A density of 4.4 g/cm³, within 0.3 g/cm³, is the target for a search among 13 crystals that contain nitrogen. The calculations use MACE-MPA-0 in MACE, one candidate after another.

The mean atomic mass of the candidates, known in advance, is listed below.

| candidate | structure | mean atomic mass (u) |
|---|---|---|
| TiTaN2 | Amm2 | 64 |
| Sc2AlInN4 | P-4m2 | 36 |
| Sc2AlGaN4 | I-4 | 30 |
| HfNbN | P3m1 | 95 |
| ZrHfMo2N4 | P4/mmm | 65 |
| MnSnPN | P3m1 | 55 |
| YScAlInN4 | Cm | 41 |
| Al4Sb2PN | R3m | 50 |
| Sc2GaIn2N5 | R3m | 46 |
| Ta2Cr3CN4 | P3m1 | 59 |
| ZrHfTi2N4 | Pmmm | 53 |
| ZrVCN | P4/mmm | 42 |
| TaNb4N5 | P-6m2 | 62 |

For crystals that contain nitrogen, earlier results link a higher mean atomic mass to a higher density in most cases. The choice of the next candidate follows this trend. The calculation for YScAlInN4 comes first and yields 5.5 g/cm³. This is too high, so the next candidate has a lower mean atomic mass: Sc2AlInN4, at 36 u. It gives 4.3 g/cm³. The result lies within the tolerance, so this crystal is the one sought. The search took two runs.